Here is how I searched the 9 crystals of space group R-3m that contain germanium for one with a degree of spin polarisation near the Fermi level of 19.2 %, to within 1.0 %. Each degree of spin polarisation near the Fermi level was calculated separately with PBEsol in GPAW. I started from the known mean atomic mass of each candidate, listed in the table below.

| candidate | mean atomic mass (u) |
|---|---|
| Ru6GeSn | 99.7 |
| CoGe | 65.8 |
| Co3Ge2Te2 | 82.5 |
| Co4SiGe | 56.1 |
| VGeN2 | 37.9 |
| Co3GeSnS2 | 61.8 |
| CrFeRh4Ge2 | 83.1 |
| CrFeIr4Ge2 | 127.7 |
| Co3PtGeS2 | 72.7 |

Since earlier results for crystals of space group R-3m that contain germanium show that a higher mean atomic mass mostly comes with a lower degree of spin polarisation near the Fermi level, I let this guide the choice.

1. I started with CrFeIr4Ge2, whose degree of spin polarisation near the Fermi level came out at 0.9 %.
2. That is too low, so next I took a crystal with a lower mean atomic mass: Ru6GeSn, whose mean atomic mass is 99.7 u. It gave 1.4 %.
3. This was too low, which called for a lower mean atomic mass. I chose CoGe at 65.8 u, and the result was 18.8 %.

This is therefore the crystal the search was meant to find, reached after three runs.